Among 13 crystals of four elements, we look for a minimum direct gap of 3.182 eV within 0.200 eV, computing each candidate with r2SCANh in the unnamed plane-wave code. Before these calculations, we relax the crystal structures with PBEsol.

The candidates and their known mean atomic mass are:

| candidate | structure | mean atomic mass (u) |
|---|---|---|
| BaCaHf2O6 | I-42m | 63.04 |
| KY2CuS4 | Cmcm | 51.09 |
| Be4CdSe4S | Imm2 | 49.64 |
| La2ScAlO6 | P2_1/c | 44.58 |
| Cd5TeSe2S2 | I-4m2 | 91.17 |
| Ba2TiPbO6 | Amm2 | 62.57 |
| Be4HgSe4S | Imm2 | 58.46 |
| BaCe2SnO6 | R3 | 63.23 |
| ZnSnAsP | I2_12_12_1 | 72.50 |
| La2ScGaO6 | P2_1/c | 48.85 |
| Ca2TiSnO6 | P4/mmm | 34.27 |
| Be4PbSe4S | Imm2 | 59.12 |
| MgBe4Se4S | Imm2 | 40.83 |

Among crystals of four elements, a higher mean atomic mass has mostly gone together with a smaller minimum direct gap in earlier results, and the search makes use of this.

1. The search opens with La2ScGaO6. Its minimum direct gap is 6.029 eV.
2. The result lies above the target. We move to a higher mean atomic mass and choose ZnSnAsP (72.50 u), which yields 1.258 eV.
3. Drawing a straight line through the last two results, we expect the target at a mean atomic mass of about 62.96 u. The nearest candidate left is BaCaHf2O6 (63.04 u), which yields 5.610 eV.
4. A linear estimate from the last two results places the target near a mean atomic mass of 68.32 u. We take BaCe2SnO6, the closest remaining candidate at 63.23 u, and obtain 2.490 eV.

The search ends here without a match. The results so far and the search rule place the wanted mean atomic mass between 63.04 u and 63.23 u, but none of the untried candidates falls in that range. The closest value comes from BaCe2SnO6, at 2.490 eV.